Finding the pressure at which RuSe2 (Pa-3) reached a chosen elastic constant C11

Our goal was an elastic constant C11 of 349.05 GPa, within 2.00 GPa, for RuSe2 (Pa-3). The question was which pressure gave this, and we found out by calculation with PBEsol in Quantum ESPRESSO 7.5. We could only run calculations at 0, 1.5, 3, 4.5 and 6 GPa, so we limited the search to these settings.

At 4.5 GPa, the first calculation gave 381.25 GPa. That was too high. To learn which way the value changed, we ran a second calculation at 6 GPa, which gave 391.68 GPa. The last two runs defined a straight line, which met the target at about -0.1 GPa. We chose 0 GPa as the nearest setting, and it gave 348.44 GPa. This was close enough. The setting 0 GPa gave 348.44 GPa, and the search was finished after three runs.